## Which of the films that contain hydrogen has the desired ionisation energy?

Which of 10 films that contain hydrogen has an ionisation energy of 3.91 eV, within 0.10 eV? The ionisation energy is calculated with PBEsol in GPAW, one candidate at a time. The table below lists the candidates together with their band gap, as obtained in earlier calculations.

| candidate | crystal structure | film | band gap (eV) |
|---|---|---|---|
| SrH2(001) | Pnma | 14.4 Å | 2.9 |
| CsHF2(100) | I4/mcm | 12.2 Å | 6.4 |
| K4NiPtH4(110) | P4/mmm | 11.4 Å | 0.3 |
| BaHCl(100) | P4/nmm | 8.7 Å | 3.5 |
| Ca3H2I4(100) | I4/mmm | 8.9 Å | 3.2 |
| CuH(11-20) | wurtzite | 5.7 Å | 0.8 |
| SrCaH4(010) | Pmc2_1 | 13.9 Å | 2.8 |
| Ca2HF3(010) | – | 7 Å, H at the surface | 4.7 |
| Rb2CaH4(001) | I4/mmm | 7.3 Å | 3.0 |
| NaBH4(001) | P4_2/nmc | 5.8 Å | 5.8 |

Previous results for films that contain hydrogen reveal that the band gap and the ionisation energy tend to rise together, those with a larger band gap mostly having a higher ionisation energy. This helps to narrow the search.

Beginning with K4NiPtH4(110), the ionisation energy is found to be 2.36 eV. Too low, then. Moving to a larger band gap leads to SrCaH4(010) (2.8 eV), for which the calculation returns 3.87 eV. The result identifies this crystal as the one sought, which concludes the search.